Question: at which biaxial strain in the (001) plane does the maximum zone-centre phonon frequency without LO shift of SnO2 (rutile) reach 693.84 cm⁻¹, within 5.00 cm⁻¹? We answer this with PBE calculations in GPAW. Runs can be done at -3, -1.5, 0, +1.5 and +3 % and nowhere else. Any answer has to come from one of these settings.

At 0 %, the first calculation gives 707.10 cm⁻¹. We are above the target. With one point the direction is unclear, so the next run is at -1.5 %. It yields 732.67 cm⁻¹. We moved in the wrong direction. So we switch to the other side and try +1.5 %. The result is 682.27 cm⁻¹. The search ends without a match. The target, 693.84 cm⁻¹, falls between the results for the neighbouring settings 0 % and +1.5 %. Both miss it by more than the tolerance. +1.5 % comes closest, at 682.27 cm⁻¹. Interpolating linearly gives about +0.8 %.